## The share of As replaced by Sb at which AlAs (NiAs type) reaches a target transverse speed of sound

The aim here is to find the share of As replaced by Sb that gives AlAs (NiAs type) a transverse speed of sound of 2.407 km/s within 0.050 km/s. All calculations were done with MACE-MPA-0 in MACE 0.3.16. Only 0, 33.3, 66.7, 83.3 and 100 % can be used as settings.

At 100 %, the first calculation yields 1.771 km/s.

The value from the first run, taken at an end of the range, was too low. The settings left to try all lie on the same side of it. Of these, 83.3 % is next, with a result of 1.861 km/s.

Since the last step did not go far enough, I moved on to 66.7 % and obtained 1.981 km/s.

A linear estimate from the last two points gives about 8 %, so I chose the nearest available setting, 0 %. This yields 2.762 km/s.

Drawing a straight line through the two most recent results puts the target at roughly 30 %. The nearest setting I can use is 33.3 %. It gives 2.438 km/s.

The value is within the tolerance, so the search was complete after five runs.